It was to be determined which of 10 crystals that contain tin has a net spin moment per atom of 0.94 μB within 0.03 μB. Candidates were calculated one after the other using GPAW at the PBE level.

The candidates are listed below together with their mean nearest-neighbour distance, taken from earlier calculations.

<table>
<tr><th>candidate</th><th>mean nearest-neighbour distance (Å)</th></tr>
<tr><td>Mn3Cu3Sn2 (Amm2)</td><td>2.6342</td></tr>
<tr><td>V4W4Si3Sn (P-43m)</td><td>2.5611</td></tr>
<tr><td>NbFeSn2O6 (P4/mmm)</td><td>2.1147</td></tr>
<tr><td>MnGaNiSn (F-43m)</td><td>2.7609</td></tr>
<tr><td>Co3Sn2S2 (R-3m)</td><td>2.3157</td></tr>
<tr><td>TiSi2GeSn2C2 (P3m1)</td><td>2.2177</td></tr>
<tr><td>MnAuSn (half-Heusler)</td><td>2.7582</td></tr>
<tr><td>FeSn2 (P4/mmm)</td><td>2.7504</td></tr>
<tr><td>Sr2RuSnO6 (I4/m)</td><td>2.1305</td></tr>
<tr><td>HfNi2SnO6 (R3)</td><td>2.0581</td></tr>
</table>

In earlier results for crystals that contain tin, candidates with a larger mean nearest-neighbour distance mostly showed a larger net spin moment per atom as well. The search is directed accordingly.

For V4W4Si3Sn, calculated first, the result was 0.31 μB. The value falls short of the target. Accordingly, MnGaNiSn, whose mean nearest-neighbour distance is larger at 2.7609 Å, was calculated next and yielded 0.95 μB. The target of 0.94 μB is thus met within the tolerance, and the search is concluded after two runs.